## The volume per atom across crystals that contain sulfur: finding a match to a target

We have 12 crystals that contain sulfur and want one with a volume per atom of 17.6 Å³, give or take 0.4 Å³. The volume per atom is obtained from PBE calculations in VASP, for one candidate after another. We already have the mean atomic mass for all candidates. These values are listed here.

| candidate | structure | mean atomic mass (u) |
|---|---|---|
| CdHg3S4 | P3m1 | 105 |
| Be3S5 | I-4m2 | 23 |
| SnS2 | fluorite | 61 |
| Mg3S2O | P4/mmm | 26 |
| Si2TeS3 | P6/mmm | 47 |
| Ti2SeS | R-3m | 52 |
| BeCd2S3 | R-3m | 55 |
| Be2S | P-6m2 | 17 |
| KS7 | Fm-3m | 33 |
| Cd3SeS2 | Imm2 | 80 |
| Y2S | I4_1/amd | 70 |
| LiTaS3 | Cmmm | 57 |

In earlier results for crystals that contain sulfur, candidates with a higher mean atomic mass have mostly had a larger volume per atom, which points the search in a useful direction.

The search begins with Cd3SeS2, which gives 27.3 Å³. To bring the value down, we pick Be3S5, whose mean atomic mass of 23 u is lower. This yields 17.4 Å³. So this crystal is the answer, matching 17.6 Å³ closely enough.